**Finding the strain along [001] under uniaxial stress that gives Al2InN3 (Cmc2_1) a target band gap**

This section searches for the strain along [001] under uniaxial stress at which Al2InN3 (Cmc2_1) has a band gap of 1.95 eV, within 0.01 eV. The runs use r2SCAN+rVV10 in VASP. For the crystal structures, a prior relaxation with r2SCAN was used. No values are stored for settings other than -1.5, -0.75, 0, +0.75 and +1.5 %.

First, at -1.5 %: 2.01 eV. With the first run at an extreme setting and a result above the target, there is no room to go further out. The search continues with -0.75 % and obtains 1.98 eV. The last two runs, joined by a straight line, point to about 0.00 %. The nearest setting available is 0 %, and it gives 1.95 eV. This is within the tolerance, so the search ends here.